# Search over strain along [100] under uniaxial stress for a given minimum direct gap of Si2Ge (C2/m)

This search determines the strain along [100] under uniaxial stress that gives Si2Ge (C2/m) a minimum direct gap of 0.95 eV within 0.01 eV. Each run is an optB86b-vdW calculation in VASP. No runs can be made at settings other than 0, +1.2, +2.4 and +3.6 %.

The first run, at 0 %, gives 1.07 eV.

The first run used the setting at one end of the range. Its value was too high. Only settings on one side are left, so +2.4 % is next. It gives 0.95 eV. This meets the target within the tolerance. The search ends after two runs.